Screening of crystals of four elements for volume per atom

Which of 10 crystals of four elements has a volume per atom of 14.374 Å³, within 0.600 Å³? The volume per atom is calculated for one candidate at a time with revPBE in SIESTA. Known values of mean atomic mass for the candidates are as follows.

| candidate | structure | mean atomic mass (u) |
|---|---|---|
| Al8Ni2PtRu | C2 | 52.45 |
| AlIn4P2N3 | R3m | 59.02 |
| ScGeSbTe4 | Cccm | 107.11 |
| Al8As4P3N | R3m | 38.90 |
| TiVCN | R3m | 31.21 |
| CoNiRuSi6 | Imm2 | 43.02 |
| LaCuSbO | P4/nmm | 85.05 |
| AlBPN | Cm | 20.69 |
| TiAlBi2O6 | P4/mmm | 58.88 |
| Al4TeSe2S | Cm | 53.19 |

Candidates are selected according to a trend among crystals of four elements: earlier results show that a higher mean atomic mass mostly goes with a larger volume per atom.

The first candidate, AlBPN, gives a volume per atom of 12.283 Å³. To raise the result, TiVCN, with a higher mean atomic mass of 31.21 u, is calculated next: 9.515 Å³. The value for TiVCN runs against the expected trend, and mean atomic mass alone does not determine the outcome. Since the value is too low, Al8Ni2PtRu follows, with its higher mean atomic mass of 52.45 u. The result is 15.421 Å³. To lower the result, CoNiRuSi6, with a lower mean atomic mass of 43.02 u, is calculated next: 14.024 Å³. This crystal meets the criterion, and the search concludes after four runs.